# Finding the biaxial strain in the (0001) plane at which Mg2Zn2Se3S (P3m1) reaches a target in-plane stress

To answer at which biaxial strain in the (0001) plane the in-plane stress of Mg2Zn2Se3S (P3m1) reaches 0.561 GPa within 0.100 GPa, runs with PET-MAD-S 1.6 in UPET 0.3.1 are carried out. Within this work, runs are possible at -1, -0.5, +0.5 and +1 % and at no other settings.

At -1 %, the first run yields -1.103 GPa.

It is known that more stretching needs more tensile stress. With the present value too low, the next run therefore uses -0.5 %, which yields -0.543 GPa.

According to a linear estimate from the last two runs, the target lies near +0.49 %. The closest available setting, +0.5 %, gives 0.527 GPa.

Since this result is close enough to the target of 0.561 GPa, the search ends.